The following runs, performed with SevenNet-l3i5 in SevenNet, seek the biaxial strain in the (0001) plane that brings the density of Al2O3 (R3m) to 3.562 g/cm³, with a tolerance of 0.006 g/cm³. Calculations are available only at the following settings: -0.75, 0, +0.75 and +1.5 %.

At 0 %, the initial calculation yields 3.640 g/cm³.

So far the result is too high. It is known that stretching a crystal usually lowers its density. The search therefore moves to +0.75 %, which yields 3.602 g/cm³.

Linear estimation from the two latest results suggests a setting of about +1.54 %. The nearest one available, +1.5 %, returns 3.566 g/cm³.

The result is within the tolerance, so no further run is needed. In total, three runs were made.